**Target maximum atomic spin moment of LiFe3Co3Ge4 (R3m): scan over share of Ge replaced by Si**

Calculations with PBE in VASP 6.6.1 were run for LiFe3Co3Ge4 (R3m) to find the share of Ge replaced by Si giving a maximum atomic spin moment of 1.86 μB, within 0.01 μB. Calculations were possible only at 0, 25, 50, 75 and 100 %, so the search was restricted to these settings.

The search began with a run at 100 % and a result of 1.72 μB.

The first result, obtained at the end of the available range, was too low. Only one direction was left to search, and 50 % was tried next. It gave 1.82 μB.

From the last two runs, a linear estimate placed the target near 30 %. We used the closest available setting, 25 %, and obtained 1.86 μB.

This was within the tolerance, and the search ended there.